The question is which of 12 crystals that contain fluorine has a volume per atom of 19.11 Å³, within 0.30 Å³. The volume per atom is calculated with SevenNet-0 in SevenNet, one candidate at a time.

Here are the candidates with their mean atomic mass, which is known beforehand.

```json
[
  {"candidate": "Cd2AsF (P-6m2)", "mean atomic mass (u)": 79.69},
  {"candidate": "HfNF (Pmn2_1)", "mean atomic mass (u)": 70.50},
  {"candidate": "SrPb2F6 (I4/mmm)", "mean atomic mass (u)": 68.45},
  {"candidate": "CaZn3F8 (Pm-3m)", "mean atomic mass (u)": 32.35},
  {"candidate": "CrGaF5 (Immm)", "mean atomic mass (u)": 30.96},
  {"candidate": "Cs2LiFeF6 (P-3m1)", "mean atomic mass (u)": 44.26},
  {"candidate": "BaHfO2F2 (R3m)", "mean atomic mass (u)": 64.30},
  {"candidate": "MgIn2N2F2 (F-43m)", "mean atomic mass (u)": 45.71},
  {"candidate": "ZrTaF6 (Fm-3m)", "mean atomic mass (u)": 48.27},
  {"candidate": "BaCuF3 (cubic perovskite)", "mean atomic mass (u)": 51.57},
  {"candidate": "TiF2 (fluorite)", "mean atomic mass (u)": 28.62},
  {"candidate": "MgGa2N2F2 (F-43m)", "mean atomic mass (u)": 32.82}
]
```

Among crystals that contain fluorine, a higher mean atomic mass has mostly gone together with a larger volume per atom in earlier results, and we can use that to pick candidates.

I started with MgIn2N2F2, which gives 15.00 Å³. Too low. A higher mean atomic mass should help, so SrPb2F6 is next, with a mean atomic mass of 68.45 u, and it gives 18.82 Å³. So this crystal is the one, found after two runs.